Here we have 12 point defects in crystals that contain oxygen, and we want the one whose change in volume per atom is 1.8 %, within 0.3 %. We'll compute change in volume per atom candidate by candidate with PET-OMat-S in UPET.

Here is the distance to the site's neighbours of each candidate, from earlier calculations:

| candidate | crystal structure | defect | mean distance to neighbours (Å) |
|---|---|---|---|
| HfGeO4 | F-43m | Ga-doped, cell of 24 atoms | 1.85 |
| Mg3ZnO4 | Cm | 6.25% F | 2.23 |
| CrBO3 | R-3c | N-doped, cell of 40 atoms | 1.45 |
| ThGeO4 | I4_1/amd | Ta-doped, cell of 36 atoms | 2.20 |
| Mg2TiGeO6 | R3 | Al-doped, cell of 40 atoms | 1.95 |
| Zn2In2CdO6 | R3m | Al-doped, cell of 44 atoms | 1.83 |
| LiSn2SbO6 | R3 | In-doped, cell of 30 atoms | 2.24 |
| SrCu2O3 | Cmmm | Ag-doped, cell of 36 atoms | 2.12 |
| BaSn2PbO6 | I-42m | Ta-doped, cell of 30 atoms | 2.02 |
| Al2O3 | C2/m | 5.56% N | 1.86 |
| MgGeO3 | R-3 | S-doped, cell of 40 atoms | 2.28 |
| NaLiTa2O6 | R3 | Cd-doped, cell of 40 atoms | 2.40 |

Looking at earlier results for point defects in crystals that contain oxygen, we see that a larger distance to the site's neighbours usually comes with a larger change in volume per atom. That tells us where to look.

1. First up is Ta-doped BaSn2PbO6: 0.2 %.
2. Too low. Next is Ag-doped SrCu2O3, whose distance to the site's neighbours is larger at 2.12 Å, and it gives 1.4 %.
3. A linear estimate from the last two runs points to a distance to the site's neighbours of around 2.15 Å. So next is Ta-doped ThGeO4, at 2.20 Å, and the result is -3.9 %.
4. So Ta-doped ThGeO4 took us further from the target, even though distance to the site's neighbours said otherwise. Distance to the site's neighbours is only a rough guide, and the search continues. Since the result is below the target, we pick Cd-doped NaLiTa2O6 with its larger distance to the site's neighbours of 2.40 Å. That gives 1.8 %.

That's within the tolerance of the target, so we have found our crystal.